Among 16 crystals that contain tin, an effective electron mass of 1.09 mₑ, within 0.03 mₑ, is sought. Each candidate is calculated in turn with PBE in VASP 6.6.1. The band gap of each candidate, known from earlier calculations, is listed below.

```
candidate            structure  band gap (eV)
KNaLa2Sn4O12              Pmm2            1.2
ZnHgSn2O6                   R3            0.6
CdSnO2                  P2_1/m            0.6
HfSn2N4                     Pm            0.6
Ba2SrSn3O9                Cmmm            0.6
SiSn3O8                    R-3            1.0
TiSnO4                    Pnc2            2.8
Mg3ZnSn2O8                  Pm            2.3
ZnSn2O3                     Cm            1.1
BeSnP2                   I-42d            0.9
GeSnC14                  P-4m2            1.7
HfSnO3        cubic perovskite            1.8
Si5Sn                     Imm2            0.3
BaSr2MgSn2O8             P-3m1            2.1
Sc2SiSnO7                   Cm            3.8
HfGe2SnO8                I-4m2            2.1
```

Within crystals that contain tin, earlier results show band gap and effective electron mass mostly rising together, a larger band gap with a larger effective electron mass. This guides the search. The search starts with Si5Sn, which gives 0.27 mₑ. The result lies below the target, so TiSnO4 is tried next, as its band gap is larger (2.8 eV). It gives 1.11 mₑ. That is close enough to the target, and this crystal is the one looked for.